Adjustment of biaxial strain in the (100) plane to reach the required band gap of AlGaInN3 (Cc)

The objective was a band gap of 1.341 eV (tolerance 0.020 eV) for AlGaInN3 (Cc), adjusted through the biaxial strain in the (100) plane. Runs were done in VASP with PBEsol. The calculations could be set up at -1.2, 0, +1.2 and +2.4 % and at no other settings.

At −1.2 %, the initial run yielded 1.752 eV. Since the first run was already at the limit of the range and gave too high a value, the remaining settings all lay in one direction. +1.2 % was selected next. Result: 1.518 eV.

A straight-line estimate through the last two results gave roughly +3.0 %. Rounded to the nearest available setting, +2.4 %, this yielded 1.343 eV. The tolerance was met, and the search ended here.